Which thickness of a film with (11-20) faces gives AlBN2 (R3m) an electron affinity of 2.227 eV, within 0.040 eV? Each run is an LAK calculation in VASP 6.6.1. Structures were relaxed beforehand with HSE06. Calculations can be done at 4.3, 5.7, 7.1 and 8.5 Å only.

Initial setting 4.3 Å gives 3.304 eV. First run at an extreme setting: the value is too high. All remaining settings lie on one side of it. Next is 5.7 Å, with a result of 2.390 eV. Right direction, not far enough. Next at 7.1 Å: 2.337 eV. Still short of the target. Going further, to 8.5 Å, gives 2.233 eV. That is near enough to 2.227 eV, so the search ends after four runs.